**Setting the density of ZnSnO3 (C2/m) through the strain along [001] under uniaxial stress**

The strain along [001] under uniaxial stress is sought at which the density of ZnSnO3 (C2/m) reaches 5.95 g/cm³, within 0.01 g/cm³. This is answered by calculations with PBE in VASP. Only the settings 0, +1.5, +3 and +4.5 % are available for runs.

A first run at 0 % gives 6.03 g/cm³. +3 % is chosen next. The reason is that the current value is too high and stretching a crystal usually lowers its density. The run at +3 % gives 5.95 g/cm³. This is within the tolerance, and the search ends.